## Search over share of P replaced by Br for the wanted distance to the site's neighbours of AlP (zinc blende)

The question for AlP (zinc blende) is at which share of P replaced by Br its distance to the site's neighbours reaches 2.755 Å, within 0.020 Å. We are answering it with r2SCAN+D3(BJ) calculations in the unnamed code. Only 0, 3.7, 6.25 and 12.5 % are open to us as settings for the runs.

First up is the run at 0 %, which gives 2.363 Å.

A value that is too low from the very end of the range narrows things down to one side. Our next run therefore used 6.25 %, and it returned 2.760 Å.

The target is reached at 6.25 %, with a result of 2.760 Å. In all, the search needed two runs.